The question here is which strain along [001] under uniaxial stress brings the volume per atom of BaSnO3 (cubic perovskite) to 14.38 Å³, within 0.01 Å³. We answer it with MS-B86bl calculations in VASP. Results can be obtained for -1, 0, +1 and +2 % and nothing in between.

At 0 %, the first calculation comes out at 14.46 Å³.

With the current value too high, we can use a simple physical fact. Stretching a crystal usually gives it more volume. Following this, the search moves to −1 % and obtains 14.38 Å³.

That is close enough, and the search ends.